I looked for the biaxial strain in the (001) plane that brings the volume per atom of Ta3Nb3Si4 (Amm2) to 16.03 Å³, within 0.03 Å³, using r2SCAN in VASP. Runs are limited to -1.6, -0.8, 0, +0.8 and +1.6 %, and no other settings are available.

Starting at -0.8 %, the result is 15.68 Å³. The value so far is too low. Since stretching a crystal usually gives it more volume, the next setting to try is +0.8 %, which gave 16.01 Å³. That sits within the tolerance of the target, so no further runs are needed. Total: two runs.